# How to pick, from crystals of space group I-42m, a crystal with a given volume per atom

This search asks which of 9 crystals of space group I-42m reaches a volume per atom of 11.30 Å³, with a tolerance of 0.60 Å³. The calculations use CHGNet 0.3.0 in the chgnet package and treat the candidates one by one. To guide the search, we use the mean atomic mass, which is already known for every candidate and is listed in the following table.

```
candidate   mean atomic mass (u)
ZnCu2GeS4                   49.2
In4CN2O                     64.4
NaScHf2O6                   52.1
Ga4CN2O                     41.9
CdCu2SnSe4                  84.3
CdCu2SnTe4                 108.6
LaLuAl2O6                   46.4
Al4CN2O                     20.5
Zr3HfO8                     48.3
```

Earlier work on crystals of space group I-42m shows a trend that helps here, since a higher mean atomic mass tends to come with a larger volume per atom. Following this trend, we can pick the next candidate more sensibly.

For CdCu2SnTe4, the first candidate, the result is 31.21 Å³. Since the result is too high, the next candidate should have a lower mean atomic mass. Ga4CN2O, at 41.9 u, gives 12.16 Å³. To bring the value down toward the target, we pick a crystal with a lower mean atomic mass, namely Al4CN2O with 20.5 u. It yields 11.16 Å³. So this is the crystal we were looking for, with a result close enough to 11.30 Å³. The search took three runs.